Among 12 films that contain yttrium I want to find one with a band gap of 1.9 eV, within 0.2 eV. The band gap is computed with PBE in VASP 6.6.1 for one candidate after another.

I start from the mean nearest-neighbour distance of the candidates, which is known from earlier calculations:

```json
[
  {"candidate": "YNi(010)", "crystal structure": "Pnma", "film": "8.2 Å", "mean nearest-neighbour distance (Å)": 2.582},
  {"candidate": "Y2Si2O7(110)", "crystal structure": "C2/m", "film": "10.8 Å", "mean nearest-neighbour distance (Å)": 1.749},
  {"candidate": "LaY3P4(100)", "crystal structure": "I4/mmm", "film": "8.7 Å", "mean nearest-neighbour distance (Å)": 2.815},
  {"candidate": "YAlO3(11-20)", "crystal structure": "–", "film": "11 Å, O at the surface", "mean nearest-neighbour distance (Å)": 1.950},
  {"candidate": "LuYO3(11-20)", "crystal structure": "P-3m1", "film": "5.4 Å", "mean nearest-neighbour distance (Å)": 2.161},
  {"candidate": "Na3Y3InCd2Ag3(110)", "crystal structure": "–", "film": "8 Å, Cd at the surface", "mean nearest-neighbour distance (Å)": 3.090},
  {"candidate": "YScO3(11-20)", "crystal structure": "P3m1", "film": "7.1 Å", "mean nearest-neighbour distance (Å)": 2.074},
  {"candidate": "LuYV2O8(100)", "crystal structure": "I-4m2", "film": "7.1 Å", "mean nearest-neighbour distance (Å)": 1.801},
  {"candidate": "YS(001)", "crystal structure": "rock salt", "film": "8.3 Å", "mean nearest-neighbour distance (Å)": 2.677},
  {"candidate": "LaY(10-10)", "crystal structure": "NiAs type", "film": "9.6 Å", "mean nearest-neighbour distance (Å)": 3.576},
  {"candidate": "YScN2(100)", "crystal structure": "P4/nmm", "film": "10.1 Å", "mean nearest-neighbour distance (Å)": 2.197},
  {"candidate": "LaYSc2In2N6(110)", "crystal structure": "–", "film": "10 Å, La at the surface", "mean nearest-neighbour distance (Å)": 2.242}
]
```

Earlier results for films that contain yttrium show that those with a larger mean nearest-neighbour distance mostly have a smaller band gap. I use this to guide my choice. My first choice is LaY(10-10), with a result of 0.0 eV. That is too low, so I turn to a crystal with a smaller mean nearest-neighbour distance: LaY3P4(100), at 2.815 Å. It gives 0.0 eV. The value falls short, so I look for a smaller mean nearest-neighbour distance and pick YScN2(100), at 2.197 Å. Its result is 0.6 eV. Since the value lies below the target, I choose a crystal with a smaller mean nearest-neighbour distance. This is Y2Si2O7(110) (1.749 Å), which gives 4.2 eV. Drawing a straight line through the two latest points, I expect the target at a mean nearest-neighbour distance of about 2.035 Å. I take YScO3(11-20), at 2.074 Å, the nearest one left, and obtain 2.9 eV. The result is too high. The next candidate should have a larger mean nearest-neighbour distance, so I take LuYO3(11-20), with 2.161 Å, and obtain 2.0 eV. That is within the tolerance, so this is the crystal I was looking for.